Maximum zone-centre phonon frequency without LO shift across crystals of three elements

We look for a crystal among 11 crystals of three elements with a maximum zone-centre phonon frequency without LO shift of 675.0 cm⁻¹. A deviation of up to 20.0 cm⁻¹ is accepted. Each candidate is calculated separately with the unnamed code at the PBEsol level. For all candidates, the mean atomic mass is known in advance:

| candidate | mean atomic mass (u) |
|---|---|
| TiNb2C3 (P-3m1) | 45 |
| TiNbCu2 (Pmmm) | 67 |
| In2SbP (P-4m2) | 96 |
| Sc3InN4 (Pmmm) | 38 |
| TaMo3N4 (P-6m2) | 66 |
| Zn5CdTe6 (P31m) | 100 |
| Ru4Si3Pb (R3) | 87 |
| SrCaO4 (I422) | 32 |
| La3YO (Pm-3m) | 104 |
| KClO3 (P2_1/m) | 25 |
| Ti3CN2 (C2/m) | 31 |

For crystals of three elements, earlier results link mean atomic mass and maximum zone-centre phonon frequency without LO shift. As the mean atomic mass rises, the maximum zone-centre phonon frequency without LO shift usually falls. The choice follows that link.

1. The search begins with KClO3, which gives 968.1 cm⁻¹.
2. The result is above the target. The next candidate should have a higher mean atomic mass. We take TaMo3N4, whose mean atomic mass is 66 u, and get 633.8 cm⁻¹.
3. The value falls short. TiNb2C3 has a lower mean atomic mass, namely 45 u. We calculate it and get 642.8 cm⁻¹.
4. This is too low. So we pick a crystal with a lower mean atomic mass: Sc3InN4, at 38 u. It gives 595.0 cm⁻¹.
5. Against expectation, Sc3InN4 lands further from the target. Other factors besides the mean atomic mass play a role. Since the value is too low, we look for a lower mean atomic mass. Ti3CN2 has 31 u. It gives 662.5 cm⁻¹.

Result: Ti3CN2 gives 662.5 cm⁻¹, which meets the target.